### Determination of the biaxial strain in the (0001) plane that yields a prescribed in-plane stress in AlGaInP3 (P3m1)

The aim is an in-plane stress of -3.6 GPa for AlGaInP3 (P3m1), with a tolerance of 0.3 GPa. The required biaxial strain in the (0001) plane is located by a series of AM05 calculations in VASP 6.6.1. The settings considered here are restricted to -2, -1, +1 and +2 %.

Starting at +2 %, the calculation gives 3.1 GPa. It is known that more stretching needs more tensile stress. With the current value too high, the calculation was therefore repeated at +1 %, which yielded 1.6 GPa. A straight line through the last two runs reaches the target at about -2.5 %. The nearest available setting, -2 %, gives -3.5 GPa. The required setting is -2 %, for which -3.5 GPa is found.